## A search over the biaxial strain in the (0001) plane for a desired density in Ta2N (P-31m)

At which biaxial strain in the (0001) plane does the density of Ta2N (P-31m) come to 16.452 g/cm³, within a tolerance of 0.030 g/cm³? Calculations with LDA, carried out in the unnamed code, are used to answer this. Runs were possible at -1.5, -0.75, 0, +0.75 and +1.5 % only, and the discussion below is confined to these settings.

Beginning at 0 %, the first run returns 16.196 g/cm³. At -0.75 %, the calculation gives 16.325 g/cm³. This setting was selected because the preceding value was too low and because stretching a crystal usually lowers its density. A straight line through the last two results reaches the target at about -1.49 %. The nearest available setting is -1.5 %, which gives 16.464 g/cm³. The deviation from the target is within the tolerance. The search is accordingly complete after three runs.